The question is at which biaxial strain in the (0001) plane the strain normal to the plane of HfSiC2 (R3m) reaches −0.625 %, within 0.100 %. We answer it with r2SCAN calculations in VASP. The available runs are at -2.4, -1.2, +1.2 and +2.4 % only.

We start at −1.2 % and get 0.607 %. We are too high at the moment. We know that a crystal that is stretched in a plane usually gets thinner across it. That points to +1.2 %, which gives −0.614 %. This is close enough to −0.625 %, within the tolerance. The search ends after two runs.